Tuning Mo3Sb7 (Im-3m) to a target lattice parameter a by way of the pressure

This search looks for the pressure that brings the lattice parameter a of Mo3Sb7 (Im-3m) to 9.5467 Å, within 0.0050 Å, using r2SCAN in VASP. The settings open to us are limited to 0, 1, 2, 3 and 4 GPa.

At 4 GPa the result is 9.5190 Å. Current result too low, and pressure usually shortens the lattice parameters, so the search moves to 2 GPa. Result: 9.5684 Å. Following a straight line through the last two runs, about 2.9 GPa should hit the target. At 3 GPa, the nearest setting available, the result is 9.5434 Å. The search ends with this run, as the result lies within the tolerance.